## The effective electron mass of crystals of space group Cm: a screening study

This search looks among 14 crystals of space group Cm for an effective electron mass of 0.043 mₑ within 0.010 mₑ. Candidates are taken one by one, and each is calculated with PBE in the unnamed plane-wave code. For each candidate, the minimum direct gap is available from earlier calculations:

```
candidate    minimum direct gap (eV)
AlGa2InO6                      2.198
NaHf2HO5                       2.985
Sn4Se5S3                       0.415
YAl3Ga2N6                      2.530
YScGa2N4                       1.316
Al3Ga2BN6                      3.249
GaIn5P6                        0.534
Zn7HgSe2S6                     1.177
AlGa4InN6                      1.531
Al3Ga3As4P2                    1.299
Zn3HgTe2SeS                    0.337
AlGa5N6                        2.036
Al2Ga3In3N8                    0.770
Al6SbAs3P2                     1.333
```

The choice is guided by earlier results for crystals of space group Cm, in which a larger minimum direct gap mostly goes with a larger effective electron mass.

The search begins with Zn7HgSe2S6, for which the effective electron mass is 0.133 mₑ. The value is too high. Sn4Se5S3, whose minimum direct gap is smaller at 0.415 eV, comes next and gives 0.342 mₑ. This goes against the rule: Sn4Se5S3 is further from the target, not closer. The minimum direct gap evidently does not decide everything, and the search goes on. Because the last result is too high, the next choice is Zn3HgTe2SeS, a crystal with a smaller minimum direct gap (0.337 eV). It gives 0.049 mₑ. That is within the tolerance, so the search ends with this crystal.